## Tuning Sr2HfTiO6 (P4/mmm) to a set mean nearest-neighbour distance through the pressure

This entry searches for the pressure at which Sr2HfTiO6 (P4/mmm) has a mean nearest-neighbour distance of 2.1521 Å, within 0.0010 Å. All runs use PBE in VASP 6.6.1. Runs are available only at 0, 1.5, 3, 4.5 and 6 GPa.

At 6 GPa, the first run gives 2.1299 Å. So far the value is too low. The search moves to 3 GPa because pressure usually brings the atoms closer together. Result: 2.1410 Å. The last two runs, joined by a straight line, point to about 0.0 GPa. The closest available setting is 0 GPa, which gives 2.1528 Å. This meets the target. At 0 GPa the value is 2.1528 Å. The search took three runs.

The table below gives every run described above, in order.

```
pressure (GPa)  mean nearest-neighbour distance (Å)
6                                            2.1299
3                                            2.1410
0                                            2.1528
```